The question here is at which pressure the Fermi velocity of Sc (hcp) reaches 2.570 ×10⁵ m/s, to within 0.010 ×10⁵ m/s. We answer it with LDA calculations in GPAW 26.7.0. Only a fixed set of settings is available for the runs, namely 0, 2, 4 and 6 GPa.

To start, we try 4 GPa, which gives 2.750 ×10⁵ m/s.

This is too high, and a single run does not tell us which way to go. So we make a second run, at 6 GPa, which gives 2.825 ×10⁵ m/s.

A straight line through the last two runs reaches the target at about -0.8 GPa. The nearest available setting is 0 GPa, which gives 2.574 ×10⁵ m/s.

This meets the target within the tolerance, and the search stops here. All together, three runs were made.